To find the pressure at which AlAs (zinc blende) attains an electronic permittivity of 9.30, within 0.01, we performed a series of PBEsol calculations with Quantum ESPRESSO 7.5. Since runs are possible only at 0, 1, 2 and 3 GPa, the answer is restricted to these values.

An initial calculation at 0 GPa yields 9.51. With the first run at the edge of the range giving too high a value, the search could continue in one direction only, and the run at 1 GPa then gave 9.43. From a linear estimate through the previous two runs, the target should lie at about 2.6 GPa. The closest setting that can be used is 3 GPa, and it gives 9.30. This is close enough to the target of 9.30 to fall within the tolerance, which ended the search.